Which of 13 crystals that contain iron has a net spin moment per atom of 0.44 μB, within 0.05 μB? Candidates are calculated one at a time with rVV10 in VASP. Structures were relaxed beforehand with PBEsol. Densities of states near the Fermi level for each candidate, from earlier calculations:

```
candidate           DOS within 0.2 eV of the Fermi level (states/eV per atom)
Fe3Pd (Fm-3m)                                                           1.032
MnFe2Co (Cmmm)                                                          1.378
Sr2AlFeO6 (P4/mmm)                                                      0.260
FeNi (P4/mmm)                                                           0.647
MnFe2Co3Ni2 (Pmmm)                                                      1.085
Sr2FeRuO6 (P4/mmm)                                                      0.487
FeW3 (Fm-3m)                                                            0.578
FeGe (P2_13)                                                            0.861
Sr2TiFeO6 (P4/mmm)                                                      0.199
Fe2Ni2Pt3Ir (Pmmm)                                                      0.953
Fe3Ni (Cu3Au type)                                                      1.450
Fe2Ni2PdPt3 (Pmmm)                                                      0.910
MnFe2Ni2Pt3 (Pmmm)                                                      0.890
```

Guiding the choice: in earlier results for crystals that contain iron, those with a higher density of states near the Fermi level mostly had a larger net spin moment per atom.

The search starts with FeNi, whose net spin moment per atom comes out at 1.54 μB.

Above target, so the next pick is Sr2AlFeO6, whose density of states near the Fermi level, 0.260 states/eV per atom, is lower. Result: 0.33 μB.

Since this falls short, a candidate with a higher density of states near the Fermi level is chosen: Sr2FeRuO6 (0.487 states/eV per atom), which returns 0.42 μB.

This is the crystal we were looking for, so the search stops here.